### Search for a target basal-plane Drude plasma energy among crystals of space group I4/mmm

We sought the crystal among 11 crystals of space group I4/mmm whose basal-plane Drude plasma energy is 2.44 eV, within 0.20 eV. The basal-plane Drude plasma energy was calculated for one candidate at a time with PBEsol in the unnamed code. The following table reports, for each candidate, the Fermi velocity obtained in earlier calculations.

```
candidate  mean Fermi velocity (×10⁵ m/s)
VSi2                                  5.1
CuAg3                                12.5
Ti2Cu                                 3.2
AgRu3                                 3.7
Cu2Ru                                 4.2
PdPt3                                 3.3
ZrF2                                  2.8
TiGa3                                 5.6
Pd2Mo                                 2.0
Cu2AgPt                               8.7
AlCu3                                 9.5
```

The search is guided by a trend seen in earlier results for crystals of space group I4/mmm. In these, a higher Fermi velocity is mostly accompanied by a higher basal-plane Drude plasma energy.

1. For the first candidate, TiGa3, the basal-plane Drude plasma energy came out as 4.83 eV.
2. The last result exceeded the target. We therefore moved to a lower Fermi velocity and calculated Pd2Mo (2.0 ×10⁵ m/s), obtaining 2.50 eV.

It is therefore the crystal that was looked for. The search required two runs.